At which shear strain between [110] and [001] does the maximum zone-centre phonon frequency without LO shift of CoSi2 (fluorite) reach 360.28 cm⁻¹, within 1.00 cm⁻¹? Calculations with r2SCAN in VASP 6.6.1 answer this. Only a discrete set of settings can be examined here, namely 0, +2.25, +4.5 and +6.75 %.

A first calculation at 0 % yields 350.53 cm⁻¹.

Because the opening run used a setting at the end of the range and fell short, every remaining candidate lies on a single side of it. We take +2.25 % next and obtain 357.17 cm⁻¹.

Continuing in the same direction to +4.5 %, since the last step fell short, we find 362.87 cm⁻¹.

Between the results for +2.25 % and +4.5 %, which are neighbours among the available settings, lies the target of 360.28 cm⁻¹. Neither result falls within the tolerance, so no setting satisfies the search. The nearer is +4.5 %, giving 362.87 cm⁻¹, and a straight line between the two results would reach the target at about +3.5 %.

The following table summarizes the runs just described, listed in the order in which they were made.

```
strain (%),"max. phonon at Γ, no LO shift (cm⁻¹)"
0,350.53
2.25,357.17
4.5,362.87
```